**Finding a suitable change in volume per atom among point defects in crystals that contain carbon**

The question addressed here is which of 11 point defects in crystals that contain carbon reaches a change in volume per atom of 0.57 %, allowing a deviation of 0.10 %. Candidates were calculated singly with PET-OMat-S in UPET 0.3.1. The following table lists the distance to the site's neighbours of each candidate, taken from earlier calculations.

| candidate | crystal structure | defect | mean distance to neighbours (Å) |
|---|---|---|---|
| Si3Ge5Sn3C | P3m1 | Sb-doped, cell of 36 atoms | 2.704 |
| Si3C | R3m | 11.1% B | 2.060 |
| ZrHfAl4C5 | R3m | Zn-doped, cell of 33 atoms | 2.099 |
| TaNb2CN2 | P3m1 | 12.5% Bi | 2.451 |
| TiNbAlC | P-3m1 | 12.5% Hf | 2.217 |
| HfNbAlC | P-3m1 | Sc-doped, cell of 32 atoms | 2.281 |
| SnC | P6_3mc | 25% N | 2.201 |
| Ti5Al2C3 | R-3m | 16.7% In | 3.022 |
| HfTiCN | P4/mmm | V-doped, cell of 32 atoms | 2.227 |
| TiTaC2 | R-3m | Cl-doped, cell of 28 atoms | 2.473 |
| Si2Ge2SnC | Cm | P-doped, cell of 36 atoms | 2.451 |

Among point defects in crystals that contain carbon, a larger distance to the site's neighbours has in earlier results mostly gone together with a larger change in volume per atom, and the search makes use of this.

The search begins with TaNb2CN2 with 12.5% Bi, which gives 3.60 %.

To lower the result, a candidate with a smaller distance to the site's neighbours is needed. Si3C with 11.1% B, at 2.060 Å, gives 0.58 %.

This is the crystal that was looked for, and the search concludes after two runs.